Problem: at which share of Sn replaced by Pb does the lattice parameter c of CsSnI3 (cubic perovskite) reach 10.682 Å, within 0.010 Å? Calculations with PBEsol in VASP answer this. At settings other than 0, 33.3, 66.7 and 100 %, no runs are possible.

Starting at 66.7 %, the result is 10.751 Å. Since the value is too high and a single run gives no direction, a second run follows at 100 %, with 10.816 Å. A straight line through the last two runs reaches the target at about 31 %. The nearest available setting is 33.3 %, which gives 10.684 Å. At 33.3 % the result is 10.684 Å, which meets the target of 10.682 Å. That took three runs in all.